## Finding the pressure that gives Co2Sn3Pb (Fmm2) a chosen maximum zone-centre phonon frequency without LO shift

To find the pressure at which Co2Sn3Pb (Fmm2) has a maximum zone-centre phonon frequency without LO shift of 220 cm⁻¹ within 2 cm⁻¹, runs at several settings are calculated with PET-OMat-S in UPET. Calculations are available only at 0, 2, 4, 6 and 8 GPa.

Starting at 0 GPa, the result is 198 cm⁻¹. At the first setting, which lies at the edge of the range, the value was too low. The search continues on the only side left, with 4 GPa, and the result is 220 cm⁻¹. The result is within the tolerance, and with that the search is complete after two runs.